The question was which of 9 crystals that contain antimony had a transverse speed of sound of 2.019 km/s, within 0.040 km/s. The transverse speed of sound was calculated with SevenNet-0 in SevenNet 0.13.0, one candidate at a time.

The table below lists the volume per atom of the candidates, taken from earlier calculations.

| candidate | volume per atom (Å³) |
|---|---|
| LiYbRhSb (F-43m) | 18.1 |
| LiSbSe2 (R-3m) | 23.6 |
| Al3In3SbAs3P2 (P31m) | 26.3 |
| Al2B3Sb5 (Imm2) | 22.1 |
| Al3BSbAs3 (Ima2) | 22.1 |
| GaIn4Sb3As2 (Cm) | 32.3 |
| Na4Ta3SbO12 (P-1) | 12.0 |
| GaInSb2 (P3m1) | 33.3 |
| Al2Ga2Sb3P (Pm) | 27.5 |

For crystals that contain antimony, earlier work had found that the transverse speed of sound tended to be lower when the volume per atom was larger. This served as a guide in choosing candidates.

The first crystal calculated was Al2B3Sb5. Its transverse speed of sound came out at 2.307 km/s.

This was too high, so a crystal with a larger volume per atom was taken next: Al3In3SbAs3P2, whose volume per atom was 26.3 Å³. It gave 2.270 km/s.

Too high a value led to Al2Ga2Sb3P, whose volume per atom of 27.5 Å³ was larger. The calculation gave 2.045 km/s.

The crystal Al2Ga2Sb3P met the target with 2.045 km/s, after three runs.